The aim is a Fermi velocity of 9.103 ×10⁵ m/s for PtSn (NiAs type), within 0.070 ×10⁵ m/s, by changing the biaxial strain in the (0001) plane. Each setting was calculated with PBE, using FLEUR MaX-R8.1. The structures were not relaxed with the same method. That step had been done with PBEsol beforehand. Keep in mind that we can only run the calculations at -3.6, -2.4, -1.2 and 0 %, so the answer has to be one of those settings.

At 0 %, the starting point, the result is 9.714 ×10⁵ m/s.

Starting at an extreme setting has a useful consequence here: the value was too high, so every remaining candidate lies on the same side. The next run used −1.2 % and returned 9.579 ×10⁵ m/s.

Still not there, although the change went the right way. The next setting is −2.4 %, further on, and it gives 9.135 ×10⁵ m/s.

This result is within the tolerance, which ends the search.